At which biaxial strain in the (001) plane does the volume per atom of Si7Sn (P-43m) reach 22.378 Å³, within 0.030 Å³? Calculations with PBE in VASP answer this. The calculations can be done at -1, -0.5, 0, +0.5 and +1 % only.

We start at 0 %. The result is 22.089 Å³. A value that is too low calls for a change of setting. Since stretching a crystal usually gives it more volume, the change went toward +1 %. This gave 22.359 Å³. The result lies within the tolerance. No further runs are needed.